### The shear modulus of crystals that contain chlorine and the search for a given value

I searched 14 crystals that contain chlorine for a shear modulus of 6.7 GPa, allowing 1.0 GPa. The calculations were made with r2SCAN in the unnamed code, one candidate after another. For each candidate, the formation energy has been calculated previously and is given in the following table.

```
candidate      structure  formation energy (eV/atom)
Th2BrN2Cl         P2_1/m                       −2.37
K2ICl             P4/mmm                       −1.98
KAg2Cl3             Immm                       −1.15
ThNCl             P4/nmm                       −2.45
CoPtCl6              R-3                       −0.71
BaSrAsCl          P4/mmm                       −1.94
BaSrPCl           P4/mmm                       −1.88
Tl2ICl            P4/mmm                       −0.97
BaSrSbCl          P4/mmm                       −1.86
K2InAgCl6          Fm-3m                       −1.60
CuCl         zinc blende                       −0.55
BaSrBiCl          P4/mmm                       −1.76
K2AlAgCl6          Fm-3m                       −1.75
Na4MgTe2Cl2       I4/mmm                       −1.39
```

For crystals that contain chlorine, earlier results indicate that the shear modulus is mostly lower where the formation energy is higher. The choice of candidates followed this.

The first candidate was BaSrSbCl, for which the shear modulus came out as 19.0 GPa.

That is too high, so I took a crystal with a higher formation energy next: KAg2Cl3, with a formation energy of −1.15 eV/atom. It gave 8.4 GPa.

On a straight line through the two latest results, the target corresponds to a formation energy of about −1.04 eV/atom. Among the remaining crystals, Tl2ICl is closest at −0.97 eV/atom. It gave 6.3 GPa.

This crystal is therefore the one sought, found after three runs.